# Thickness of a film with (001) faces needed for the target ionisation energy of PbS (rock salt)

Using HSE06 in VASP, we search for the thickness of a film with (001) faces at which the ionisation energy of PbS (rock salt) equals 4.604 eV within 0.005 eV. The structures used here had been relaxed with LDA. At present, runs can be done only at 5.9, 8.8, 11.7 and 14.6 Å.

We start at 11.7 Å and obtain 4.592 eV. Too low. One point gives no direction, so the second run is at 14.6 Å, giving 4.402 eV.

The last step went the wrong way, so the next run is at 5.9 Å, on the other side. It gives 4.639 eV. Between 5.9 Å and 11.7 Å lies the target, so we run at 8.8 Å. It gives 4.605 eV. The result meets the target of 4.604 eV within tolerance, and the search is complete.